### Matching the density of CdAs2 (I4_122) to a target by changing the share of As replaced by P

The aim is to find the share of As replaced by P at which CdAs2 (I4_122) has a density of 5.915 g/cm³, to within 0.070 g/cm³. Calculations use PBEsol in VASP. The choice of setting is limited to 0, 25, 50, 75 and 100 %.

First run: 25 %, giving 5.570 g/cm³.

This lies below the target. A second setting, 0 %, is tried to find the direction. The result is 5.886 g/cm³.

That is close enough to 5.915 g/cm³. No further runs are needed.